The task is to find, among 9 crystals that contain lead, a crystal with a volume per atom of 14.16 Å³, within 0.20 Å³. The volume per atom is computed for one candidate after another, using SevenNet-0 in SevenNet. The table below gives the known mean atomic mass of every candidate.

```
candidate,mean atomic mass (u)
PbO2 (Pa-3),79.7
Ba2ZrPbO6 (I4/m),66.9
SrNb2PbO6 (I-42m),57.7
CaTiSnPbO6 (F-43m),51.0
Hf2Ni2SiPb (P-4m2),118.3
ZrTi2PbO6 (P4/mmm),49.0
MnCo2Pb (Heusler),95.0
LaPb2BiO6 (P4/mmm),85.8
La2SnPbO2 (P4mm),106.0
```

Among crystals that contain lead, a higher mean atomic mass mostly goes with a larger volume per atom. This is known from earlier results. It helps us choose the next candidate.

The first candidate is Hf2Ni2SiPb. Its volume per atom comes out as 18.06 Å³. This is too high. So we choose a crystal with a lower mean atomic mass: MnCo2Pb, with 95.0 u. It gives 14.24 Å³. This lies within the tolerance. The search therefore stops at this crystal.